Which of 9 crystals that contain nitrogen has a maximum zone-centre phonon frequency without LO shift of 929.1 cm⁻¹, within 70.0 cm⁻¹? We calculate the maximum zone-centre phonon frequency without LO shift for one candidate at a time. Each run uses r2SCAN+D3(BJ) in the unnamed plane-wave code. For each candidate, the mean nearest-neighbour distance is already known from previous calculations. The table collects them.

| candidate | structure | mean nearest-neighbour distance (Å) |
|---|---|---|
| InBAsN | P-6m2 | 2.003 |
| Ag2C2SN2O | Pm | 1.477 |
| H4C9N2O | C2/m | 1.201 |
| YScInN3 | P3m1 | 2.311 |
| GaInN2 | R-3m | 2.183 |
| CuSeCN | P6_3mc | 1.506 |
| YSc2InN4 | I-4m2 | 2.244 |
| CuBC4N4 | P-43m | 1.271 |
| AlBPN | P-6m2 | 1.819 |

Earlier data on crystals that contain nitrogen help here. In these, the maximum zone-centre phonon frequency without LO shift is mostly lower where the mean nearest-neighbour distance is larger. This tells us which candidate to try. We begin with GaInN2, which gives 602.0 cm⁻¹. This is too low. So we pick a crystal with a smaller mean nearest-neighbour distance: InBAsN, with 2.003 Å. It gives 740.7 cm⁻¹. Draw a straight line through the last two points. It meets the target at a mean nearest-neighbour distance of about 1.759 Å. We take AlBPN, with 1.819 Å, which gives 1036.3 cm⁻¹. The search ends here without a match. Based on the results so far and the rule that guided the search, the wanted crystal should have a mean nearest-neighbour distance between 1.819 Å and 2.003 Å. None of the untried candidates has a mean nearest-neighbour distance in that range. The closest result was that of AlBPN, with 1036.3 cm⁻¹. The search took three runs in total.